## Finding the share of N replaced by O that gives La4B2N5 (C2/m) a chosen longitudinal speed of sound

At which share of N replaced by O does the longitudinal speed of sound of La4B2N5 (C2/m) reach 5.50 km/s, within 0.02 km/s? We answer this with calculations using SevenNet-l3i5 in SevenNet. Runs can be done at 40, 60, 80 and 100 %, and at no other setting.

At 80 %, the first run gives 5.08 km/s. This is too low. One run does not show which direction to go, so a second run is made at 40 %. It gives 5.49 km/s. No further runs are needed, because this value is within the tolerance. In total, the search took two runs.